A crystal with a transverse speed of sound of 3.33 km/s, within a tolerance of 0.07 km/s, is sought among 17 crystals that contain selenium. Calculations are performed one crystal at a time, with PET-OMat-S in UPET. The table below lists the volume per atom of the candidates, as determined in earlier calculations.

| candidate | structure | volume per atom (Å³) |
|---|---|---|
| CrSe2O6 | P2_1/c | 15.27 |
| Mg3HgSe2S2 | Cmm2 | 25.86 |
| PtSn3Se2S6 | R-3m | 24.60 |
| Na6B2Se5S | P1 | 24.04 |
| Ba2CuWSe6 | I4/m | 26.60 |
| Zn4Be2Te3Se3 | Cm | 24.30 |
| MgCd4SeS4 | R3m | 26.26 |
| Ag2HgGeTe3Se | Aem2 | 31.80 |
| MoSeO4 | Cmmm | 11.98 |
| YAuSe2 | P3m1 | 28.01 |
| MgSnSe3 | R-3 | 25.36 |
| MgHfSe3 | R-3 | 24.32 |
| Be4CdSe3S2 | I-4m2 | 18.18 |
| Mg4SnTeSe4 | R3m | 23.35 |
| Pb4Se3S | Pm-3m | 29.30 |
| Mn5HgTe4Se2 | P3m1 | 30.89 |
| Zr6TeSe5 | P-62m | 20.67 |

Among crystals that contain selenium, a larger volume per atom has mostly been found together with a lower transverse speed of sound in earlier results, and the search is guided accordingly.

A first calculation for CrSe2O6 gave a transverse speed of sound of 2.37 km/s. Being below the target, the result points to a smaller volume per atom. For MoSeO4 (volume per atom 11.98 Å³), the calculation gave 3.38 km/s. The value falls within the tolerance, so the search was stopped at this crystal.